The task: find the biaxial strain in the (0001) plane at which SrGaSnH (P3m1) has an elastic constant C11 of 111.21 GPa, to within 0.90 GPa. Each run is a PBEsol calculation in Quantum ESPRESSO 7.5. Keep in mind that runs can be done at -0.8, 0, +0.8 and +1.6 % and nowhere in between.

The search begins at 0 %, which gives 117.55 GPa. Too high. To learn which way to move, we run a second time at +0.8 % and get 111.13 GPa. That is close enough to the target of 111.21 GPa, and we are done after two runs. An interpolation between the runs puts exactly 111.21 GPa at about +0.790 %.